The aim is to find the biaxial strain in the (0001) plane at which the minimum direct gap of GaInS2 (P-6m2) reaches 0.84 eV, within 0.03 eV. Calculations with PBE+D3 in VASP are used to answer this. Before these calculations, the structures had been relaxed with PBE+D3(BJ). Calculations are available only at the settings 0, +0.75, +1.5 and +2.25 %.

The search begins at +0.75 %, where the result is 0.90 eV.

This is too high. A single run does not show which way the setting should move, so a second run is made at +1.5 %. It gives 0.76 eV. The search ends without a suitable setting. The target of 0.84 eV falls between the results for the neighbouring settings +0.75 % and +1.5 %, yet both lie outside the tolerance. The nearest result is that of +0.75 %, at 0.90 eV, and linear interpolation places the target at about +1.07 %.